Calculations with PBE, run in SIESTA 5.4.2, are used to locate the biaxial strain in the (001) plane at which the band gap of NbVO5 (Cm) comes to 1.60 eV, with a tolerance of 0.01 eV. Calculations are available at -1.5, 0, +1.5 and +3 % and at no other settings.

The search opens with a run at 0 %, which gives 1.66 eV. With only one value, and that one above the target, the direction of the next step is not yet known. A run at +1.5 % is therefore added, giving 1.59 eV. The target of 1.60 eV is thereby met within the tolerance, after two runs in all.